This search runs through 15 crystals that contain zirconium, one SevenNet-l3i5 calculation in SevenNet at a time, until a mean nearest-neighbour distance of 2.183 Å, within 0.030 Å, turns up.

We already know the mean atomic mass for all candidates. Here are the values.

```
candidate	mean atomic mass (u)
Zr4SeS7 (R3m)	55.7
LiZrNbAg (Pmm2)	74.7
SrZr3Pb2O9 (P4/mmm)	61.3
MgZrZnRu (F-43m)	70.5
ZrTi3Si4 (Pmc2_1)	43.4
CaZrO3 (Pnma)	35.9
ZrSi3Ge2C2 (Pm)	43.1
ZrTaPb2O6 (P4/mmm)	78.3
ZrAgS2 (R3m)	65.8
ZrHfO4 (Pban)	55.6
ZrHfO4 (Pmmn)	55.6
ZrSi7C8 (R3m)	24.0
Sr3ZrSn2O9 (P-3m1)	49.0
Zr2GePbO6 (P4/mmm)	55.8
ZrHfVN3 (P3m1)	60.4
```

Among crystals that contain zirconium, a higher mean atomic mass mostly goes with a larger mean nearest-neighbour distance, according to earlier results. The search uses this to pick its next candidate.

First up is ZrHfO4 (Pban), yielding 2.060 Å. The result falls short. The next candidate, SrZr3Pb2O9, has a higher mean atomic mass of 61.3 u and yields 2.273 Å. A linear estimate places the target at a mean atomic mass of about 58.9 u. The candidate nearest to that is ZrHfVN3, at 60.4 u, and it gives 2.171 Å. This crystal fits the target, and the search finishes after three runs.